## Tuning the distance to the site's neighbours of Ti2Rh (I4/mmm) through the share of Ti replaced by Nb

The aim of this part of the work was to locate the share of Ti replaced by Nb for which the distance to the site's neighbours of Ti2Rh (I4/mmm) equals 2.9017 Å within a tolerance of 0.0010 Å. The calculations were carried out with HSE06 in the unnamed plane-wave code. Since runs are possible only at 0, 2.78, 5.56 and 10 %, the answer is restricted to these values.

The first calculation, at 2.78 %, gives 2.8976 Å. With the value below the target and only one run available, we probed the dependence with a calculation at 0 %, which gives 2.8817 Å. As the last step went in the wrong direction, we turned to the other side and calculated at 5.56 %, which gives 2.8978 Å. The direction of the last step was correct, but its size was insufficient. A run further along, at 10 %, gives 2.9019 Å. This is close enough to the target of 2.9017 Å to fall within the tolerance, which ended the search. An interpolation between the calculated points places the exact value of 2.9017 Å at approximately 9.78 %.

A complete record of the runs discussed above is given in the table that follows, in the order of their execution.

| share replaced (%) | mean distance to neighbours (Å) |
|---|---|
| 2.78 | 2.8976 |
| 0 | 2.8817 |
| 5.56 | 2.8978 |
| 10 | 2.9019 |